One at a time, 11 crystals that contain phosphorus are calculated with PBE in VASP until one has a refractive index of 1.807, within 0.050.

Values of minimum direct gap for the candidates come from earlier calculations and are given below.

\begin{tabular}{lr}
\hline
candidate & minimum direct gap (eV) \\
\hline
Al5As3P2 (R3m) & 2.03 \\
GaPO4 (P3\_121) & 4.52 \\
Mg4PCl5 (P-62m) & 2.69 \\
Mg4PBr5 (P-62m) & 2.05 \\
Li2NbPO6 (R3) & 3.27 \\
BaNa2MgPNO8 (P3) & 4.54 \\
Ca3PF3 (Pm-3m) & 2.34 \\
Mg4PI5 (P-62m) & 1.35 \\
GaP (zinc blende) & 1.59 \\
MgSiP2 (I-42d) & 1.37 \\
Li3PO4 (Pmn2\_1) & 6.02 \\
\hline
\end{tabular}

Earlier results suggest a rule for crystals that contain phosphorus. Those with a larger minimum direct gap mostly show a lower refractive index, and the next candidate is picked accordingly.

Starting with Mg4PI5, the result is 2.126. Too high. The next candidate should have a larger minimum direct gap, so Mg4PBr5 (2.05 eV) is tried. It gives 1.944. A straight line through the two latest results meets the target at a minimum direct gap of about 2.58 eV. Mg4PCl5 (2.69 eV) is the nearest still untried, and it gives 1.819. The crystal matches the target of 1.807, so no further crystals need checking.